Calculations with MACE-MPA-0 in MACE were used to find the pressure that brings the lattice parameter b of InNi2Sb (P2_1) to 4.966 Å within 0.010 Å. The computed settings are restricted to 0, 4, 8 and 16 GPa.

The first run, at 0 GPa, gives 5.256 Å. Because pressure usually shortens the lattice parameters and the present value is too high, setting 4 GPa was taken next. It gave 5.153 Å. A straight line through the last two runs reaches the target at about 11.3 GPa. The nearest available setting is 8 GPa, which gives 5.074 Å. A linear estimate based on the last two runs gives about 13.5 GPa. Of the available settings, 16 GPa is closest. It yields 4.964 Å. This meets the target within the tolerance, so the search terminates.